For Ta2S5 (Cmmm), the aim is a lattice parameter b of 14.482 Å within 0.030 Å. The pressure is varied, and each setting is calculated with PET-OMAD-S in UPET. The calculations are restricted to the following settings: 0, 1.5, 3 and 4.5 GPa.

At 0 GPa, the starting point, the result is 14.653 Å. With the value too high, the choice of the next setting follows from the fact that pressure usually shortens the lattice parameters. Accordingly, 1.5 GPa is tried next, and it yields 14.469 Å. This lies within the tolerance, which completes the search.